# Which of the crystals that contain platinum has the wanted maximum atomic spin moment

Here the question is which of 10 crystals that contain platinum gives a maximum atomic spin moment of 1.571 μB. A deviation of 0.090 μB is allowed. The maximum atomic spin moment is calculated candidate by candidate, using PW91 in SIESTA 5.4.2. The table below shows the volume per atom for each candidate. These values come from earlier calculations.

```
candidate   structure  volume per atom (Å³)
CoPt        CsCl type                13.749
MnFePt2          Pmmm                14.407
Co2NiPt          P3m1                12.415
Ni3Pt            Cmmm                12.279
FePt3      Cu3Au type                15.030
MnCoPdPt5        Pmm2                14.865
FePt        CsCl type                14.466
MnNiPdPt         Pmmm                13.983
MnPt3      Cu3Au type                15.232
FeCoNiPt         Pmmm                12.517
```

Earlier results for crystals that contain platinum show a trend. Those with a larger volume per atom mostly have a larger maximum atomic spin moment. This guides the choice. The first calculation is for MnFePt2. It gives a maximum atomic spin moment of 3.831 μB. The result is above the target. A crystal with a smaller volume per atom is needed. Ni3Pt has a volume per atom of 12.279 Å³, and it gives 0.771 μB. The last two results define a straight line. That line meets the target at a volume per atom near 12.835 Å³. So FeCoNiPt is next, at 12.517 Å³. It yields 2.933 μB. Use a straight line through the two latest results. It suggests a volume per atom of about 12.367 Å³. The nearest candidate left is Co2NiPt, at 12.415 Å³. It gives 1.797 μB. Consider where the search now stands. Judging by the results and the search rule, the wanted volume per atom lies between 12.279 Å³ and 12.415 Å³. Every candidate still untried falls outside this interval. The best result so far is that of Co2NiPt. It reached 1.797 μB. The search therefore closes without a match.